## Selection from crystals that contain chlorine on the basis of band gap

A crystal with a band gap of 5.642 eV, within 0.200 eV, was searched for among 11 crystals that contain chlorine. To this end, the band gap was computed with VASP 6.6.1, using r2SCAN, for one candidate at a time.

The following table lists the candidates together with their formation energy, taken from earlier calculations.

| candidate | formation energy (eV/atom) |
|---|---|
| LiGaPdCl6 (P-31c) | -1.10 |
| YClO (P4/nmm) | -3.46 |
| Cs2AlTlCl6 (P4/mmm) | -1.68 |
| NaAuCl2 (P4/mmm) | -1.00 |
| K2LiScCl6 (Fm-3m) | -2.31 |
| Ta2Cl (C2/m) | -0.12 |
| Sr4Cl5F3 (P-43m) | -3.20 |
| K4I3Cl (Pm-3m) | -1.89 |
| Cs4Bi2AsCl3 (Cm) | -1.21 |
| SnPbSb2Cl2O4 (Amm2) | -1.43 |
| Cs2CdSnBr2Cl4 (I4/mmm) | -1.64 |

Candidates were selected with the help of earlier results for crystals that contain chlorine, which show that a higher formation energy mostly coincides with a smaller band gap.

A value of 4.742 eV was obtained for the first candidate, K4I3Cl. The value being below the target, the next candidate was Sr4Cl5F3, which has a lower formation energy (-3.20 eV/atom). It gave 5.802 eV. With this value, the crystal sought was found, and no further candidates were examined.